Locating the thickness of a film with (110) faces at which FeCo (CsCl type) attains a prescribed density of states near the Fermi level

The question here is at which thickness of a film with (110) faces the density of states near the Fermi level of FeCo (CsCl type) reaches 0.671 states/eV per atom, within 0.007 states/eV per atom, and calculations with PBEsol in VASP are used to answer it. The calculations, however, can be carried out only at the settings 4, 5.9, 7.9 and 9.9 Å, and the answer must therefore be sought among these values.

Starting at 5.9 Å, one obtains 0.735 states/eV per atom. The result exceeds the target. With only one run it is not yet known which way the setting should change, so a second run follows at 4 Å, and it yields 0.804 states/eV per atom. The last step went the wrong way, so the next run is made on the other side, at 7.9 Å. It gives 0.701 states/eV per atom. The change was in the right direction but fell short, and a run at 9.9 Å, further along, gives 0.674 states/eV per atom. This meets the target 0.671 states/eV per atom within the tolerance, which concludes the search after four runs.